The task is to find which of 9 crystals that contain silicon has a bulk modulus of 69.72 GPa, within 3.00 GPa. We calculate the bulk modulus one candidate at a time with PET-OMat-S in UPET 0.3.1. We already know the volume per atom of each candidate from earlier calculations, listed here.

<table>
<tr><th>candidate</th><th>structure</th><th>volume per atom (Å³)</th></tr>
<tr><td>Zr2TaCo2Si3</td><td>Cmc2_1</td><td>14.960</td></tr>
<tr><td>YScSi</td><td>I4/mmm</td><td>22.818</td></tr>
<tr><td>Ti3TaSi3Ge</td><td>Pm</td><td>15.333</td></tr>
<tr><td>ZrPtRuSi2</td><td>I-4m2</td><td>15.842</td></tr>
<tr><td>ZnSiO3</td><td>R-3</td><td>9.344</td></tr>
<tr><td>CoPt3Si4</td><td>Cm</td><td>14.405</td></tr>
<tr><td>Hf3TaSiGe</td><td>Ama2</td><td>18.363</td></tr>
<tr><td>Zr2HfTiSi4Ge4</td><td>C2</td><td>16.898</td></tr>
<tr><td>TaSi2Ge2C</td><td>Imm2</td><td>17.812</td></tr>
</table>

The choice draws on earlier results for crystals that contain silicon: where the volume per atom is larger, the bulk modulus is mostly lower.

The first calculation, for Hf3TaSiGe, returns a bulk modulus of 148.02 GPa.

To bring the value down, we pick a crystal with a larger volume per atom, YScSi at 22.818 Å³. It gives 69.54 GPa.

That value meets the target, which identifies this crystal and ends the search.